## Search among crystals of space group P3m1 that contain phosphorus for a chosen lattice parameter a

TPSS calculations in VASP are used to find, among 9 crystals of space group P3m1 that contain phosphorus, one with a lattice parameter a of 4.22 Å. A result within 0.01 Å counts as a match. Candidates are calculated one by one.

The mean atomic mass is available for all candidates before the search. The list follows.

| candidate | mean atomic mass (u) |
|---|---|
| Al6SbP5 | 36.54 |
| In6SbP5 | 80.46 |
| GaBPN | 31.38 |
| Al3As2P | 43.63 |
| Al3Sb2P | 59.24 |
| AlInAsP | 61.92 |
| Ga6SbP5 | 57.91 |
| AlTlAsP | 84.31 |
| Al3AsP2 | 36.30 |

Among crystals of space group P3m1 that contain phosphorus, those with a higher mean atomic mass mostly have a larger lattice parameter a. The search uses this as a guide.

The first candidate is Al3AsP2. Its lattice parameter a comes out at 3.93 Å. This is too low. A crystal with a higher mean atomic mass is next: Al3Sb2P, with 59.24 u. It gives 4.22 Å. The search ends with this crystal, after two runs. Its result is within the tolerance.